We look for a minimum direct gap of 0.96 eV, within 0.10 eV, among 12 crystals that contain hafnium, calculating one candidate at a time with PBEsol in GPAW 26.7.0.

Earlier calculations give the mean nearest-neighbour distance of each candidate:

```
candidate,mean nearest-neighbour distance (Å)
Zr2HfTiO8 (P-42m),1.9924
BaHfS3 (cubic perovskite),2.6816
HfSiGeO6 (P2),1.7064
Zr2HfPb3S9 (Cmmm),2.5525
Ca2HfSnO6 (P4/mmm),2.1795
BaSrHf2O6 (Fm-3m),2.2428
HfTiO4 (P6_3),1.8315
Zr3HfO8 (I-42m),2.0663
Sr3Zr2HfO9 (Cmmm),2.2297
CaHfS3 (P3m1),2.5963
HfTiSn2O6 (Amm2),1.9692
Zr2HfTiS8 (P-42m),2.4449
```

Earlier results show a rule for crystals that contain hafnium: if the mean nearest-neighbour distance is larger, the minimum direct gap is mostly smaller. The choice follows this rule. Starting with Sr3Zr2HfO9, we get a minimum direct gap of 3.67 eV. Since the value is too high, the next candidate has a larger mean nearest-neighbour distance: BaHfS3 with 2.6816 Å, giving 0.92 eV. This is the crystal we were looking for.